### Searching crystals that contain copper for a wanted formation energy

Which of 11 crystals that contain copper has a formation energy of -0.3324 eV/atom, within 0.0700 eV/atom? To find out, we run PBEsol calculations in VASP 6.6.1, one candidate per run.

What we have to start with is the mean atomic mass of each one:

| candidate | mean atomic mass (u) |
|---|---|
| Mg3Cu5O8 (Pm) | 32.41 |
| Ba2YCu3O7 (Pmmm) | 51.25 |
| CuAg3Br4 (P-43m) | 88.35 |
| Al8NiCuIr2 (C222) | 60.21 |
| CuAg3Pd2Sn2 (Pm) | 104.68 |
| TiAlNiCu (P4mm) | 49.27 |
| GaCuSeO (P3m1) | 57.06 |
| ZnCuTe2 (P4/mmm) | 96.03 |
| Cu2AgAuSn2 (P4/mmm) | 111.56 |
| CuGeAsTe (R3m) | 84.67 |
| Sc2InCuO4 (P-6m2) | 41.53 |

Because earlier results for crystals that contain copper show a higher mean atomic mass mostly paired with a higher formation energy, the mean atomic mass guides which candidate to try.

First up is ZnCuTe2, at -0.0554 eV/atom. That is too high, so a crystal with a lower mean atomic mass comes next: CuAg3Br4, with a mean atomic mass of 88.35 u. It gives -0.3647 eV/atom. So the search is over, since this crystal is the one being looked for.